# Finding the strain along [001] under uniaxial stress at which PbTiO3 (P4mm) reaches a given uniaxial stress

We searched for the strain along [001] under uniaxial stress that brings the uniaxial stress of PbTiO3 (P4mm) to 0.670 GPa within 0.100 GPa, using PBE+U in SIESTA 5.4.2. No setting other than -1.5, -0.75, +0.75 and +1.5 % can be run.

The first run, at +0.75 %, gives 0.360 GPa. So far the result is too low, and more stretching needs more tensile stress. The search therefore moves to +1.5 %, with 0.600 GPa. That is within tolerance, so no further run is needed. The search took two runs.